The following question is considered: which of 11 films that contain oxygen has an ionisation energy of 6.76 eV, within 0.10 eV? The ionisation energy is obtained with r2SCAN in VASP 6.6.1, one candidate after another. Values of the mean nearest-neighbour distance are available from earlier calculations for all candidates and are summarised in the following table.

```
candidate	crystal structure	film	mean nearest-neighbour distance (Å)
LaZnSbO(100)	P4/nmm	4.2 Å	2.4187
HfO2(001)	Pbca	10.1 Å	2.0337
SnO2(100)	rutile	12.1 Å	2.0385
NaIO4(001)	I4_1/a	14.7 Å	1.8914
AlInO3(10-10)	P6_3/mmc	5.7 Å	1.8891
ZnO(10-10)	wurtzite	5.6 Å	1.8770
NaSbO2(001)	C2/c	8.7 Å	2.0418
Mg5ZnO6(100)	C2/m	19.0 Å	2.0939
Ge2N2O(110)	Cmc2_1	19.7 Å	1.7796
ScAsO4(110)	I4_1/amd	4.8 Å	1.7689
Li2TiO3(010)	C2/c	4.3 Å	1.9010
```

The selection makes use of the observation, from earlier results for films that contain oxygen, that a larger mean nearest-neighbour distance is mostly accompanied by a lower ionisation energy.

1. The calculation is first performed for NaSbO2(001), yielding an ionisation energy of 4.78 eV.
2. Since the value falls short of the target, a candidate with a smaller mean nearest-neighbour distance is chosen, namely Ge2N2O(110) (1.7796 Å). The calculation yields 6.82 eV.

This crystal is therefore the one that was sought, and the search ends.